To find a crystal among 11 crystals of 5 elements with an effective hole mass of 0.460 mₑ (within 0.050 mₑ), I calculated candidates one at a time using LDA in SIESTA 5.4.2. The table below lists the band gap of each candidate, as known from earlier calculations.

```
candidate            band gap (eV)
KBaZrNbO6 (F-43m)              2.2
Y2Sc4AlInN8 (P-1)              0.5
ScZnAlSnN4 (Pm)                1.0
Mg2ZnHgTe3S (Pmm2)             0.6
TaNbSbAsO10 (Amm2)             2.4
Mg4Si2GeSnN8 (P1)              3.0
Zn2Cd2TeSeS2 (Amm2)            0.7
MgZn2GaInO6 (Pm)               1.1
BaZrSnPbO6 (Pmm2)              3.1
Mg2ZnCdSO3 (Pm)                0.7
Mg3CdTe2SeS (Pmm2)             1.5
```

To pick the next candidate, it helps that earlier results for crystals of 5 elements show the effective hole mass mostly rising with the band gap: a larger band gap tends to mean a larger effective hole mass.

First up is KBaZrNbO6, which gives 1.322 mₑ. That is too high, so a crystal with a smaller band gap comes next: Zn2Cd2TeSeS2, whose band gap is 0.7 eV. It gives 0.219 mₑ. A straight line through the last two results puts the target at a band gap of about 1.0 eV. Of those left, ScZnAlSnN4 comes nearest (1.0 eV), and it gives 0.488 mₑ. So ScZnAlSnN4 does it, giving 0.488 mₑ, after three runs.